Target density of Zn3Hg3SeS5 (P3m1): search over the biaxial strain in the (0001) plane

This search seeks the biaxial strain in the (0001) plane for which the density of Zn3Hg3SeS5 (P3m1) equals 6.406 g/cm³ within 0.020 g/cm³. All runs are PBEsol calculations in ABINIT 10.8.3. Only the settings -2, -1, 0, +1 and +2 % are available for calculation.

At 0 %, the first run yields 6.323 g/cm³.

The last result was too low. The relevant physical fact is that stretching a crystal usually lowers its density. Accordingly, -2 % was chosen next. This run gave 6.491 g/cm³.

A straight line through the last two runs reaches the target at about -1.0 %. The nearest available setting is -1 %, which gives 6.409 g/cm³.

The target is met within the tolerance. The search ends with this run.